The task is to find out at which pressure the lattice parameter c of Mg2TiSiO6 (R3) equals 13.61 Å, within 0.02 Å, using calculations with PBE in VASP. The available settings are 0, 3, 6 and 9 GPa, and runs can only be done at these values.

We start at 0 GPa and get 13.71 Å.

The value so far is too high. Since pressure usually shortens the lattice parameters, the next run uses 6 GPa, and it gives 13.50 Å.

With a straight line through the two latest results, we expect the target near 2.9 GPa. The nearest setting we have is 3 GPa, and there we get 13.60 Å.

This result is within the tolerance, and we are done after three runs.

Here are all the runs from this walkthrough, shown in the order we ran them.

| pressure (GPa) | c (Å) |
|---|---|
| 0 | 13.71 |
| 6 | 13.50 |
| 3 | 13.60 |